**Search over share of Si replaced by Ge for a target shear modulus of Si (diamond)**

The task is to find the share of Si replaced by Ge at which Si (diamond) has a shear modulus of 46.6 GPa, within 0.8 GPa. The calculations use AM05 in VASP 6.6.1. The available settings are limited to 0, 12.5, 62.5, 87.5 and 100 %.

A first calculation at 0 % yields 62.2 GPa. At the extreme setting of the first run, the value is too high. This leaves settings on one side only. The search moves to 12.5 %. It gives 60.6 GPa. The step helped but did not reach the target. A further step to 62.5 % gives 54.6 GPa. The result is still short of the target, though it moved the right way. The next run, at 87.5 %, gives 49.3 GPa. The direction was right, but the step was too small. The next run is at 100 % and gives 46.9 GPa. This is within the tolerance. The search ends.